The aim here is to find the shear strain between [001] and [110] at which the mean nearest-neighbour distance of Ta (bcc) reaches 2.870 Å, to within 0.002 Å. This was done with calculations using vdW-DF2 in SIESTA. Because the available runs cover just 0, +1.12, +2.25 and +3.38 %, the question can only be answered to the resolution of these settings.

The first run, at 0 %, gives 2.916 Å.

The first run used the setting at one end of the available range, and the value it gave was too high. This meant that only the settings on one side of it were left to try, so the next run used +1.12 %, which gave 2.900 Å.

A linear estimate based on the last two runs gives about +3.2 %. The nearest available setting is +3.38 %, and there the result is 2.869 Å.

Since this is within the tolerance, the search stopped at this point, having taken three runs.